### A search through crystals of three elements for a given refractive index

Which of 10 crystals of three elements has a refractive index of 2.530, within 0.030? We calculate the refractive index for one candidate at a time. Each run uses r2SCAN in the unnamed plane-wave code. For each candidate, the band gap is already known from previous calculations. The table collects them.

| candidate | band gap (eV) |
|---|---|
| Ge3Se4O2 (P1) | 1.7 |
| Th2SN2 (I4/mmm) | 2.3 |
| Si5SnN8 (Pm) | 3.5 |
| Si2GeN4 (I-42d) | 3.9 |
| Ge3SnSe8 (C2) | 1.9 |
| ZrIn2F6 (C2/m) | 2.9 |
| Li2SiO3 (Cmc2_1) | 6.1 |
| MgNb2O6 (C2/m) | 4.4 |
| MgPb2Br6 (P-31m) | 2.7 |
| Mg6TeSe5 (P3m1) | 2.3 |

Earlier data on crystals of three elements help here. In these, the refractive index is mostly lower where the band gap is larger. This tells us which candidate to try.

First comes ZrIn2F6. The calculated refractive index is 1.786.

The result is below the target. The next candidate should have a smaller band gap. We take Ge3Se4O2, whose band gap is 1.7 eV. It gives 2.526.

The value agrees with 2.530 within the tolerance. So this crystal is the one we wanted.